At which pressure does the lattice parameter c of GaCuO2 (R-3m) reach 17.0236 Å, within 0.0060 Å? PBEsol calculations in VASP 6.6.1 answer this. The entries for this crystal cover 0, 2.5, 5 and 10 GPa and no other settings.

Starting at 0 GPa, the run gives 17.1431 Å. So far the value is too high. It is known that pressure usually shortens the lattice parameters. Accordingly 5 GPa is tried next and yields 17.0778 Å.

The last two results, joined by a straight line, point to about 9.2 GPa. At 10 GPa, the nearest setting, the result is 17.0218 Å. This satisfies the tolerance. No more settings are tried.